Which of 11 crystals that contain nitrogen has an electronic permittivity of 3.98, within 0.10? This is answered by calculating the electronic permittivity of one candidate at a time, with r2SCAN in the unnamed plane-wave code. Structural relaxation was done beforehand with PBE, and the values here were calculated on those structures.

Listed below is the band gap for each candidate, known from calculations carried out earlier.

```
candidate	structure	band gap (eV)
Sc3Ga2N5	C2/m	1.6
SrCaNCl	R3m	2.5
BN	wurtzite	5.8
Ga3PN2	Cmc2_1	2.1
HfSi5N8	I-4	3.9
ScGa2InN4	Pm	1.8
Si3N4	P31c	5.3
ZnAl6SiN8	Pm	3.9
Ge3N4	P31c	2.4
Zr3Si3N8	Imm2	1.3
Hf3Si3N8	Imm2	1.7
```

Among crystals that contain nitrogen, earlier results suggest that the electronic permittivity mostly falls as the band gap rises. The search uses this to choose the next candidate. First, ScGa2InN4 is calculated. Its electronic permittivity is 6.17. To bring the result down, the search picks a crystal with a larger band gap: HfSi5N8 (3.9 eV). It gives 4.92. By a linear estimate from the last two results, the target corresponds to a band gap near 5.5 eV. The closest remaining candidate is Si3N4 (5.3 eV), which yields 4.05. This crystal fits the search, and no further candidates are needed.